Target: a band gap of 1.59 eV ± 0.01 eV for MgSe (rock salt). The setting varied is shear strain ε_xy, and each run is an LDA calculation in the unnamed plane-wave code. The available settings are limited to 0, +0.29, +0.57, +0.86, +1.14, +1.43, +1.71 and +2 %.

Starting at 0 %, the value obtained is 1.72 eV. The first run used a setting at one end of the available range, and its value was too high. Only settings on one side therefore remain, and the next is +0.29 %, which gives 1.69 eV. A straight line through the last two runs reaches the target at about +1.26 %. The nearest available setting is +1.14 %, which gives 1.59 eV. This is within the tolerance of the target, so the search ends here.